## Search over strain along [100] under uniaxial stress for a target transverse strain of Cu2HgGeS4 (I-42m)

The aim is a transverse strain of -0.377 % for Cu2HgGeS4 (I-42m), within 0.080 %, and the strain along [100] under uniaxial stress needed for it is determined by calculation (HSE06, the unnamed code). Calculations can be carried out only at the following settings: -2, -1, +1 and +2 %.

A first run was made at -2 %, giving 0.795 %.

Because a crystal that is stretched in one direction usually shrinks across it, a value that is too high indicates on which side the next setting should lie. The run is therefore made with +1 %. It gives -0.393 %. As the target is reached within the tolerance, the search is stopped. Two runs were made in all.